### Share of Zn replaced by Mg and the transverse speed of sound of Zn6Al3GaO12 (Cm): locating a target value

We want the transverse speed of sound of Zn6Al3GaO12 (Cm) to be 3.311 km/s, within 0.020 km/s. The question is which share of Zn replaced by Mg gives this. Calculations with MACE-MPA-0 in MACE answer it. A calculation is possible at 16.7, 50, 83.3 and 100 %, but at no other setting.

The first setting is 50 %. The value there is 3.477 km/s.

The value is above the target. We do not yet know the direction. A second run at 16.7 % gives 3.317 km/s.

The target of 3.311 km/s is reached within the tolerance. The search ends after two runs.